The question here is which of the 11 crystals that contain yttrium comes to an effective hole mass of 0.309 mₑ, to within 0.060 mₑ. Calculations are done one candidate at a time, with r2SCAN in VASP. The table below lists the band gap of each candidate, taken from earlier calculations.

```
candidate  structure  band gap (eV)
RbYBr2Cl2        R3m          4.568
NaYSn2O6      P4/mmm          2.462
YGaBN3          P3m1          1.966
YSc5N6          Pmmm          0.360
YSc2AlN4        Cccm          0.835
Y2GeTe4        I-4m2          0.679
KYS2            R-3m          2.757
Y2ScN3          Immm          0.511
YGaIn2N4          Pm          1.026
KYZr2O6         Amm2          4.201
YTaO4           Cmmm          3.180
```

For crystals that contain yttrium, earlier results link a larger band gap to a larger effective hole mass in most cases, so candidates were chosen with this in mind. The search begins with YGaIn2N4, whose effective hole mass comes out at 1.925 mₑ. With the result too high, the next choice is YSc5N6, which has a smaller band gap (0.360 eV). The calculation gives 0.350 mₑ. The result lies within the tolerance, which makes this the crystal being looked for.